Which of 10 crystals of three elements has a band gap of 0.67 eV, within 0.10 eV? The band gap is calculated for one candidate at a time, with PBE+D3(BJ) in Quantum ESPRESSO 7.5. The geometries were taken from an earlier relaxation with PBEsol.

The mean atomic mass of each candidate is already known and is listed below.

| candidate | mean atomic mass (u) |
|---|---|
| CdPbSe2 (Pmn2_1) | 119.4 |
| Cd2HgSe3 (I-4m2) | 110.4 |
| GaInP2 (R3m) | 61.6 |
| Al6GaP7 (R3m) | 32.0 |
| ZnHgO2 (P3m1) | 74.5 |
| AlInO3 (R32) | 38.0 |
| Ca2AuN (Cmcm) | 72.8 |
| InSbTe4 (Cmmm) | 124.5 |
| KAuO2 (Cmcm) | 67.0 |
| Al3GaO6 (R3) | 24.7 |

A trend known from earlier results for crystals of three elements was used: a higher mean atomic mass mostly goes with a smaller band gap.

1. ZnHgO2 is calculated first. A band gap of 0.00 eV is obtained.
2. The last value lies below the target. Moving to a lower mean atomic mass, GaInP2 (61.6 u) is calculated, and 0.74 eV is obtained.

The target of 0.67 eV is matched within the tolerance by this crystal, and the search was closed after two runs.